Finding a crystal with a target longitudinal speed of sound among crystals that contain germanium

Among 13 crystals that contain germanium, find one with a longitudinal speed of sound of 7.80 km/s (tolerance 0.20 km/s). Calculations: PET-OMAD-S+D3(BJ) in UPET 0.3.1, one candidate per run. Previous calculations provide the mean nearest-neighbour distance for each candidate, listed below.

| candidate | structure | mean nearest-neighbour distance (Å) |
|---|---|---|
| Hf3Ge3N8 | R-3m | 1.9570 |
| Hf5GeN8 | Pm | 1.9859 |
| SiGe5N8 | R-3m | 1.8936 |
| Si4GeC5 | R3m | 1.8846 |
| Si3GeSe4S4 | P1 | 2.1907 |
| SiGe5N8 | I-4 | 1.7993 |
| Zn2SiGeAs4 | I-4 | 2.3740 |
| Zn2SiGeSb4 | I-4 | 2.5744 |
| Zn2SiGeP4 | I-4 | 2.2692 |
| Si5GeC4 | I-4 | 1.9363 |
| Ge3Sn3N8 | P-6 | 1.8922 |
| AlGeP | P3m1 | 2.3516 |
| ZnGeN2 | R-3m | 2.0627 |

The choice uses a trend from earlier results for crystals that contain germanium: where the mean nearest-neighbour distance is larger, the longitudinal speed of sound is mostly lower.

I started with Zn2SiGeAs4. Its longitudinal speed of sound comes out as 4.97 km/s. As the value fell short of the target, ZnGeN2, whose mean nearest-neighbour distance is smaller at 2.0627 Å, was calculated next and gave 7.09 km/s. A linear estimate from the last two points gives a mean nearest-neighbour distance of about 1.9584 Å. Hf3Ge3N8 (1.9570 Å) is nearest and gives 6.58 km/s. That went against the rule of thumb: Hf3Ge3N8 is further from the target, so more than the mean nearest-neighbour distance matters. As the value fell short of the target, SiGe5N8 (I-4), whose mean nearest-neighbour distance is smaller at 1.7993 Å, was calculated next and gave 7.86 km/s. So this one matches 7.80 km/s, and the search ends here.